Search among films that contain palladium for a specified value of the work function

Which of 11 films that contain palladium has a work function of 4.683 eV, to within 0.060 eV, is determined by calculating one candidate after another with WC in SIESTA 5.4.2. Earlier calculations provide the mean nearest-neighbour distance of every candidate, as summarised in the table below.

```
candidate         crystal structure                     film  mean nearest-neighbour distance (Å)
PdS2(100)                      Pbca                    8.3 Å                                2.159
InAu3Pd2Sn6(110)                  –   7 Å, Pd at the surface                                2.849
PdRh(110)                         –   8 Å, Pd at the surface                                2.655
Mg6CdPd(0001)                     –  10 Å, Pd at the surface                                2.898
FePdRh2(110)                      –   8 Å, Fe at the surface                                2.581
PdPtSiGe(100)                Pmn2_1                    7.2 Å                                2.420
InAuPd(010)                       –   7 Å, Au at the surface                                2.752
LiPd2Sb(110)                Heusler                    4.5 Å                                2.653
AgPd2Sn(100)                      –   7 Å, Pd at the surface                                2.792
PdPtRh2(110)                      –   8 Å, Pt at the surface                                2.674
InPdSn(010)                       –   7 Å, Sn at the surface                                2.833
```

Among films that contain palladium, earlier results indicate that the work function is mostly smaller where the mean nearest-neighbour distance is larger. This trend was used in selecting candidates.

1. A first calculation is performed for PdRh(110) and yields a work function of 5.054 eV.
2. With the result above the target, AgPd2Sn(100) is selected next for its larger mean nearest-neighbour distance of 2.792 Å. This yields 4.525 eV.
3. Based on a straight line through the last two values, the target lies at a mean nearest-neighbour distance of approximately 2.751 Å. The closest candidate not yet calculated is InAuPd(010), at 2.752 Å, and its result is 4.671 eV.

As this value lies within the tolerance of the target, the search among the crystals was concluded with this candidate.